# Fermi velocity of LaInCu2 (Heusler) as a function of strain along [111] under uniaxial stress

At which strain along [111] under uniaxial stress does the Fermi velocity of LaInCu2 (Heusler) come to 5.29 ×10⁵ m/s, within 0.01 ×10⁵ m/s? I used WC calculations in SIESTA to find out. Calculations are possible at -4.5, -3, -1.5 and 0 % only, and at no other setting.

I started at 0 %, which gives 5.40 ×10⁵ m/s.

At the extreme setting used first, the result was too high. I therefore turned to the remaining side and ran -1.5 %, which gives 5.29 ×10⁵ m/s.

With this result the search is finished, after two runs in total.